Target: a longitudinal speed of sound of 4.975 km/s, within 0.100 km/s, among 9 crystals of space group R-3m that contain gallium. Candidates were calculated one by one with PBEsol in VASP.

Each candidate's mean atomic mass, already known, is given below.

| candidate | mean atomic mass (u) |
|---|---|
| GaSb | 95.74 |
| Al3GaH12 | 10.17 |
| GaP | 50.35 |
| GaIn3H12 | 26.64 |
| GaN | 41.87 |
| GaAs | 72.32 |
| Ga2TeS | 74.78 |
| Mg2AlGa3O8 | 29.48 |
| GaIn3Cd2O8 | 54.79 |

Among earlier results for crystals of space group R-3m that contain gallium, those with a higher mean atomic mass mostly have a lower longitudinal speed of sound, which guides the choice here. The search starts with GaP, giving 5.991 km/s. Too high. A higher mean atomic mass should help, so GaAs (72.32 u) comes next, giving 4.762 km/s. That is too low, so next is a crystal with a lower mean atomic mass: GaIn3Cd2O8, at 54.79 u. It gives 5.535 km/s. No crystal was found. On the evidence gathered and the rule steering the search, the mean atomic mass ought to lie between 54.79 u and 72.32 u, and no untried candidate has a mean atomic mass in that range. The best result was GaAs's, at 4.762 km/s.